Looking for a target volume per atom among crystals of space group Fm-3m

Here's the question. We have 8 crystals of space group Fm-3m. Which one has a volume per atom of 11.27 Å³, within 0.60 Å³? We calculate the volume per atom with r2SCAN in VASP 6.6.1, one candidate at a time. We don't have to calculate the mean atomic mass. It's already known for every candidate:

| candidate | mean atomic mass (u) |
|---|---|
| GaSb3 | 108.8 |
| SiH8N2F6 | 10.5 |
| Ni3Sn | 73.7 |
| Cs2KYBr6 | 87.3 |
| Sn3Se | 108.8 |
| Ti3Si | 42.9 |
| KY3F10 | 35.4 |
| MnSn3 | 102.8 |

Earlier results for crystals of space group Fm-3m show a pattern. Those with a higher mean atomic mass mostly have a larger volume per atom. We use that to pick the next candidate.

The first run is MnSn3, and it gives 24.68 Å³.

Above target. Next is Ti3Si, whose mean atomic mass is lower, at 42.9 u. We get 15.37 Å³.

A linear estimate from the last two results says: mean atomic mass near 16.5 u. The nearest candidate left is SiH8N2F6, with 10.5 u. Result: 7.83 Å³.

The straight line through the last two results hits the target near 25.3 u in mean atomic mass. Of the crystals left, KY3F10 is nearest, with 35.4 u. It comes out at 13.69 Å³.

So the search ends without a match. From what we have seen, and from the rule we used, the right crystal would have its mean atomic mass between 10.5 u and 35.4 u. No remaining candidate has that. The closest was KY3F10, with 13.69 Å³.